The minimum optical phonon frequency of N (C2/c) as a function of pressure

For N (C2/c), which pressure brings the minimum optical phonon frequency to 112 cm⁻¹, give or take 3 cm⁻¹? We find out by running rVV10 in the unnamed code. Only the settings 0, 2, 4, 6 and 8 GPa can actually be computed here.

Starting at 0 GPa, we obtain 50 cm⁻¹. We started at the edge of the range and landed too low. From here the search can only go one way, so we try 2 GPa. This gives 85 cm⁻¹. Drawing a straight line through the last two results, we expect the target at about 3.5 GPa. At 4 GPa, the nearest setting we can use, the result is 104 cm⁻¹.

Still short of the target, so we push on to 8 GPa, which gives 130 cm⁻¹. A linear estimate from the last two points puts the target near 5.2 GPa, so we run at 6 GPa, the closest setting, and get 119 cm⁻¹. The results for the neighbouring settings 4 GPa and 6 GPa bracket 112 cm⁻¹, but both fall outside the tolerance. The nearest is 6 GPa, at 119 cm⁻¹. If we interpolate in a straight line, the target sits at about 5.1 GPa.